The density of 9 crystals of space group P6_3mc is computed candidate by candidate at the Stillinger-Weber level in LAMMPS 22 Jul 2025 until a value of 5.37 g/cm³ within 0.09 g/cm³ is obtained.

The following table gives the mean atomic mass of each candidate, which is known in advance.

| candidate | mean atomic mass (u) |
|---|---|
| Cd2TeS | 96.1 |
| Zn3Se2S | 64.4 |
| Zn2HgTe3 | 119.0 |
| CdS | 72.2 |
| CdTe | 120.0 |
| Cd4HgS5 | 81.1 |
| ZnHgSe2 | 106.0 |
| HgS | 116.3 |
| ZnS | 48.7 |

For crystals of space group P6_3mc, it is known from earlier results that the density is mostly higher where the mean atomic mass is higher. This relation is applied when candidates are chosen.

Calculation of the first candidate, Cd2TeS, gives 5.48 g/cm³.

A lower mean atomic mass is sought next because the value is too high, and CdS, with a mean atomic mass of 72.2 u, gives 4.83 g/cm³.

Since this result is too low, a crystal with a higher mean atomic mass is selected next: Cd4HgS5, with 81.1 u, which gives 5.41 g/cm³.

This result is within the tolerance, so this crystal was identified as the one sought.